Among 12 crystals of four elements, the aim is a density of 2.707 g/cm³ (tolerance 0.300 g/cm³). Candidates are calculated one by one using MACE-MPA-0 in MACE. For all candidates, the mean atomic mass is available beforehand:

```
candidate           mean atomic mass (u)
Ba2NbInO6 (P4/mmm)                    58
RbPH2O4 (Fdd2)                        23
Al6Sb2As3P (Cm)                       55
HfSi4Ge2C3 (I-4m2)                    47
ZrHf2Pb3O9 (Cm)                       81
AlIrBi2O6 (P4/mmm)                    73
Al3NiPtIr (P4mm)                      88
Zr2TiMoSi8 (Amm2)                     46
Al2Ga2Bi2O9 (Pbam)                    50
Ba2Al2HgO6 (R-3m)                     57
Ba8Pb2AsP (Amm2)                     135
AlGaIn2S6 (R3)                        52
```

Guided by earlier results for crystals of four elements, in which the density is mostly higher where the mean atomic mass is higher, the search proceeds accordingly.

1. First, Al2Ga2Bi2O9 is calculated, yielding 6.457 g/cm³.
2. Since the value lies above the target, we choose RbPH2O4, a crystal with a lower mean atomic mass (23 u). It returns 2.729 g/cm³.

The search concludes with this crystal, which matches the target.